The aim of this part of the work was to locate the biaxial strain in the (0001) plane for which the volume per atom of SiC (wurtzite) equals 10.70 Å³ within a tolerance of 0.03 Å³. The calculations were carried out with PBE in VASP. Since runs are possible only at 0, +1, +2 and +3 %, the answer is restricted to these values.

The search started from 0 %, which gives a value of 10.50 Å³.

It is known that stretching a crystal usually gives it more volume. As the current result was too low, this pointed to +1 % as the next setting, and the run there gave 10.69 Å³.

The run at +1 % meets the target with a value of 10.69 Å³, concluding the search after two runs.